Which of 8 crystals that contain lead had a Young's modulus of 200 GPa, within 3 GPa? To find out, we calculated the Young's modulus of one candidate at a time, using SevenNet-0+D3(BJ) in SevenNet.

Earlier calculations had given us the formation energy for each candidate. The table below lists them.

```
candidate,structure,formation energy (eV/atom)
Ba4Zr2HfPbO12,I4/mmm,-3.0128
SrZr2PbO6,Cmmm,-2.9274
Ba3ZrPb2O9,P-3m1,-2.3428
In2Pb2O5,Ima2,-1.3556
GePbO4,Pmn2_1,-1.2570
CaHfTiPbO6,Pm,-2.9186
Ba2HfPbO6,P4/mmm,-2.6658
Sr2SnPbO6,C2/m,-2.1114
```

We used a trend seen in earlier results for crystals that contain lead: those with a higher formation energy mostly had a lower Young's modulus. This guided which candidate we picked.

We began with SrZr2PbO6 and obtained a Young's modulus of 205 GPa. This was too high, so next we chose a crystal with a higher formation energy: Ba2HfPbO6, whose formation energy is -2.6658 eV/atom. It gave 200 GPa. Its result fell within the tolerance of the target, and we ended the search after two runs.